### Which of the point defects in crystals that contain nitrogen reaches the target defect formation energy

The target is a defect formation energy of 1.71 eV, within 0.30 eV, among 14 point defects in crystals that contain nitrogen. We evaluate the candidates singly with PBEsol in Quantum ESPRESSO.

Previous calculations supply the maximum shift of a host atom for each candidate, listed here.

| candidate | crystal structure | defect | max. shift of a host atom (Å) |
|---|---|---|---|
| Hf3InN4 | Pm-3m | In vacancy, cell of 31 atoms | 0.080 |
| Zr2SN2 | P6_3/mmc | N-on-S antisite, cell of 30 atoms | 0.130 |
| AlGaPN | Pmm2 | Ga-on-Al antisite, cell of 32 atoms | 0.041 |
| Hf2NbN3 | Immm | Hf vacancy, cell of 29 atoms | 0.138 |
| AlGaIn6N8 | P3m1 | N vacancy (site 3 of 4), cell of 31 atoms | 0.145 |
| Nb2Mo2CN3 | P3m1 | C-on-N antisite (site 2 of 3), cell of 32 atoms | 0.020 |
| Ge2SiN4 | I-42d | Si vacancy, cell of 27 atoms | 0.130 |
| Zr3N2 | R-3c | Zr interstitial, cell of 31 atoms | 2.224 |
| GaAlN2 | Pmc2_1 | Al vacancy, cell of 31 atoms | 0.223 |
| ScN | zinc blende | N vacancy, cell of 31 atoms | 0.066 |
| AlIn2N3 | Cmc2_1 | Al interstitial, cell of 37 atoms | 1.071 |
| YScIn2N4 | Pmmm | In vacancy, cell of 31 atoms | 0.180 |
| Ca2HN | P-3m1 | H vacancy, cell of 35 atoms | 0.044 |
| ZrN | rock salt | H interstitial, cell of 33 atoms | 0.126 |

The search draws on earlier results for point defects in crystals that contain nitrogen, in which the defect formation energy is mostly higher where the maximum shift of a host atom is larger. Our first calculation, on the H vacancy in Ca2HN, returns 1.06 eV. Too low. The next candidate, the N vacancy in AlGaIn6N8, has a larger maximum shift of a host atom (0.145 Å) and yields 1.78 eV. It is the crystal the search is after, so no further candidate is checked.